It is asked which of 12 crystals of space group P3m1 that contain nitrogen has a density of 9.2 g/cm³, within 0.3 g/cm³. The density is calculated with PBEsol in Quantum ESPRESSO 7.5 for one candidate at a time.

The following table gives the mean atomic mass of the candidates, which is available before any calculation is made.

| candidate | mean atomic mass (u) |
|---|---|
| Ta3Nb3CN2 | 95.7 |
| Nb3VC2N2 | 47.7 |
| Hf3VC2N2 | 79.8 |
| Ta2CN | 97.0 |
| HfWN2 | 97.6 |
| Zr2TaC2N | 66.9 |
| Al7InN8 | 26.0 |
| InSiCN | 42.2 |
| AlGaB2N4 | 21.8 |
| MgCdNF | 42.4 |
| TaWN | 126.3 |
| AlIn2AsN2 | 59.9 |

In earlier results for crystals of space group P3m1 that contain nitrogen, the density mostly rises with the mean atomic mass, a higher mean atomic mass going with a higher density. This trend guides the selection.

For the first candidate, HfWN2, the calculation gives 12.6 g/cm³.

This result is too high, so a crystal with a lower mean atomic mass is taken next: Zr2TaC2N, with a mean atomic mass of 66.9 u. It gives 9.4 g/cm³.

Since this value lies within the tolerance, the crystal is identified as the one that was sought, two runs having been made in all.